One candidate at a time, PBE calculations in CP2K 2026.2 give the formation energy of 11 crystals of space group P4/mmm, with the aim of reaching −2.80 eV/atom within 0.10 eV/atom. The candidates are listed below together with their known mean atomic masses.

| candidate | mean atomic mass (u) |
|---|---|
| CaHf2ZnO6 | 55.8 |
| PdIr | 149.3 |
| TiNbPC | 45.9 |
| Ba2NbAsO6 | 53.8 |
| Nb2NiWMo4 | 101.5 |
| ReWO6 | 58.3 |
| TaAsP | 95.6 |
| Ni4PtSi5 | 57.0 |
| Tl2ICl | 142.8 |
| KScTi2O6 | 27.6 |
| La2YAlO6 | 49.0 |

Earlier results for crystals of space group P4/mmm show that those with a higher mean atomic mass mostly have a higher formation energy. This guides the choice of the next candidate.

1. The first candidate is ReWO6, and its formation energy comes out as −2.01 eV/atom.
2. The result is too high. Turning to a lower mean atomic mass, the next candidate is KScTi2O6 (27.6 u), which gives −2.80 eV/atom.

This is the crystal sought, since its result meets the target of −2.80 eV/atom.